Searching over the strain along [001] under uniaxial stress for a target density in YC2 (I4/mmm)

At what strain along [001] under uniaxial stress does the density of YC2 (I4/mmm) reach 4.537 g/cm³, to within 0.008 g/cm³? We answer this with calculations using PW91 in VASP 6.6.1. The set of available settings is limited to -3, -2, -1 and 0 %.

We start at -2 %, which gives 4.553 g/cm³. The current value is too high, and stretching a crystal usually lowers its density. This points towards 0 %, where the result is 4.478 g/cm³. Since the target falls between the values obtained at -2 % and 0 %, we try -1 %, which lies between them, and obtain 4.514 g/cm³. Between -2 % and -1 % the result passes through 4.537 g/cm³, but neither setting gives a value within the tolerance. The nearer one is -2 %, with 4.553 g/cm³. On a straight line between the two results, the target would sit at approximately -1.6 %.

All of the runs mentioned in this section are set out in the table below, in order of when they were carried out.

\begin{tabular}{lr}
\hline
strain (\%) & density (g/cm³) \\
\hline
-2 & 4.553 \\
0 & 4.478 \\
-1 & 4.514 \\
\hline
\end{tabular}